This search finds the share of Ga replaced by Al that gives GaS (R-3m) a lattice parameter c of 23.235 Å, within 0.006 Å. Each run is an rVV10 calculation in VASP. Calculations are available only at 0, 7.14, 12.5 and 25 %.

At 25 %, the first run yields 23.252 Å.

An extreme setting was tried first and returned a value above the target. The search continues on the one side left, with 7.14 %, which gives 23.210 Å.

The linear estimate from the last two runs is about 17.8 %. The closest setting available is 12.5 %, which gives 23.221 Å.

Between 12.5 % and 25 % the result crosses 23.235 Å, yet neither setting falls within tolerance. The nearer of the two is 12.5 %, giving 23.221 Å. Interpolating linearly between them gives about 18.1 % for the target.